We want to find the biaxial strain in the (0001) plane at which In2O3 (R-3c) has a mean nearest-neighbour distance of 2.1929 Å, give or take 0.0020 Å. To find it, we run LAK calculations in VASP 6.6.1. The available settings are limited to 0, +1.2, +2.4 and +3.6 %.

The first calculation is done at +1.2 %. It comes out at 2.1633 Å.

Our current value is too low, and stretching a crystal usually moves its atoms apart. The search therefore moves to +2.4 %, which gives 2.1765 Å.

The last two runs, joined by a straight line, put the target at roughly +3.9 %. At +3.6 %, the closest setting to that, the result is 2.1916 Å.

The result is close enough to the target, so we are done after three runs.